Here is how I searched 11 crystals of space group Pmn2_1 for an effective electron mass of 0.990 mₑ, to within 0.030 mₑ. Each candidate was calculated separately with PBEsol in VASP. From earlier calculations, the band gap of each candidate is already known:

| candidate | band gap (eV) |
|---|---|
| MgCdSn2O6 | 1.56 |
| ZrWO5 | 1.03 |
| AgSbF4 | 2.26 |
| Sr2Ca2GeSn | 0.32 |
| AgAsF4 | 2.11 |
| HfTiO4 | 3.43 |
| InBN2 | 1.10 |
| Ba2CdHgTe4 | 0.89 |
| NbAlO4 | 2.51 |
| LuTaO4 | 4.41 |
| AgBiF4 | 2.06 |

For crystals of space group Pmn2_1, previous results suggest that a larger band gap tends to mean a larger effective electron mass, and I picked candidates accordingly. For ZrWO5, my first calculation, I got 0.677 mₑ. As the last result was too low, the search moved to a larger band gap and took AgBiF4 (2.06 eV), giving 0.615 mₑ. AgBiF4 went the wrong way, contrary to what I expected from its band gap. So band gap is only part of the picture, and I continued. As the last result was too low, the search moved to a larger band gap and took HfTiO4 (3.43 eV), giving 1.010 mₑ. That makes this the crystal I was after, matching 0.990 mₑ closely enough.